### Screening crystals of 5 elements by band gap

This search looks for a band gap of 0.402 eV, within 0.100 eV, among 12 crystals of 5 elements. Each candidate is calculated in turn with RPBE in VASP 6.6.1. All structures had been relaxed with PBEsol before these calculations. Each candidate is listed with its known mean atomic mass.

| candidate | structure | mean atomic mass (u) |
|---|---|---|
| HfSiGe4Sn2O16 | P1 | 41 |
| SiGeSnPbO8 | Imm2 | 46 |
| Zn2CdHgTe2Se2 | Pm | 107 |
| HfTi2Co3SiGe2 | Pm | 69 |
| SiGeSnCO8 | Imm2 | 30 |
| BaSrHfTiO6 | F-43m | 55 |
| CoNiIrRuSi8 | Pmm2 | 53 |
| AlGa4SbAs2P2 | Cm | 64 |
| RbYb2TlSe2S2 | R3m | 107 |
| Mg2AlInP2O10 | P2_1 | 26 |
| TiSiGeSnO8 | Imm2 | 33 |
| Hf2TiCo3SiGe2 | Pm | 84 |

In earlier results for crystals of 5 elements, a higher mean atomic mass usually accompanies a smaller band gap. Candidates are chosen with this in mind.

The search begins with Mg2AlInP2O10. Its band gap is 4.036 eV. The value lies above the target, so we move to a higher mean atomic mass. Zn2CdHgTe2Se2 has 107 u and gives 0.342 eV. This crystal is therefore the one sought, and the search ends.